The question was which of 10 films that contain lithium reaches an ionisation energy of 7.133 eV within 0.100 eV, and we answered it by calculating one candidate at a time with PBE in VASP 6.6.1.

For each candidate the band gap is already known from earlier calculations:

\begin{tabular}{lrrr}
\hline
candidate & crystal structure & film & band gap (eV) \\
\hline
LiGaS2(11-20) & R3m & 5.4 Å & 2.32 \\
LiGeBO4(100) & I-4 & 9.1 Å & 3.29 \\
LiF(110) & rock salt & 10.1 Å & 6.09 \\
NaLiC2(100) & Imm2 & 6.1 Å & 3.36 \\
LiBO2(110) & I-42d & 7.4 Å & 5.44 \\
LiCuH2(110) & I-42d & 4.5 Å & 1.67 \\
Li2ICl(11-20) & R-3m & 10.0 Å & 3.60 \\
LiCuO(110) & I4/mmm & 18.1 Å & 1.55 \\
Li3Sb(0001) & P6\_3/mmc & 4.2 Å & 1.25 \\
Li2ZrO3(010) & C2/c & 9.1 Å & 3.05 \\
\hline
\end{tabular}

In earlier results for films that contain lithium, the ionisation energy was mostly higher where the band gap was larger. The search uses this as a guide.

The first candidate is NaLiC2(100), whose ionisation energy comes out as 5.024 eV. This is too low, so we turned to a crystal with a larger band gap: LiBO2(110), whose band gap is 5.44 eV, gives 6.480 eV. Since the result is too low, we chose LiF(110), whose band gap is larger at 6.09 eV, and obtained 7.187 eV. This lies within the tolerance around the target of 7.133 eV, so this crystal is the one sought, found after three runs.